The question now is at which thickness of a film with (110) faces the minimum direct gap of NaNO2 (Imm2) reaches 4.511 eV, to within 0.020 eV. I answer it with HSE06@PBE calculations in GPAW. Before these calculations, the structures had been relaxed with another method, namely r2SCAN. For this question I work with the settings 6.1, 9.1, 12.1 and 15.2 Å only, because those are the ones at which a run can be done.

The first run, at 6.1 Å, gives 4.733 eV.

My first run used a setting at one end of the range, and the value came out too high. That leaves settings on one side only, so I try 9.1 Å next, which gives 4.520 eV.

This is close enough to the target of 4.511 eV, and the search ends after two runs.